### Finding a crystal with the right Young's modulus among crystals that contain silver

Among 8 crystals that contain silver, which one has a Young's modulus of 77 GPa, within 1 GPa? We calculate the Young's modulus one candidate at a time with GFN1-xTB in tblite 0.8.0. To start with, this is the volume per atom of each candidate from earlier calculations:

```
candidate,structure,volume per atom (Å³)
Ag4BrCl3,Pm-3m,22.6
MgAg6Cl8,Fm-3m,22.2
AgW3S3,P6_3/m,16.9
Cu3AgCl4,P-43m,22.3
CuAg3Br4,P-43m,29.6
CuAg3I4,R-3m,27.7
Ag3Br2Cl,P-3m1,24.0
CdAg6Cl8,Fm-3m,22.5
```

Earlier results for crystals that contain silver show that a larger volume per atom mostly goes with a lower Young's modulus, and we use that to pick the next candidate.

1. First up is MgAg6Cl8, which gives 36 GPa.
2. The value is too low. The next choice is therefore AgW3S3, which has a smaller volume per atom of 16.9 Å³, and its result is 78 GPa.

This is the one we wanted, and the search ends after two runs.